Pressure needed for a given lattice parameter a in HfPbO3 (cubic perovskite)

Calculations with PBE, run in CP2K 2026.2, were used to find the pressure that brings the lattice parameter a of HfPbO3 (cubic perovskite) to 4.126 Å, allowing a deviation of 0.002 Å. For this question the available runs cover 0, 2, 4 and 6 GPa only.

The first run, at 0 GPa, gives 4.142 Å.

The value so far is too high, and since pressure usually shortens the lattice parameters, the next setting to try is 2 GPa, which gives 4.126 Å. This meets the target of 4.126 Å within the tolerance, and the search is complete.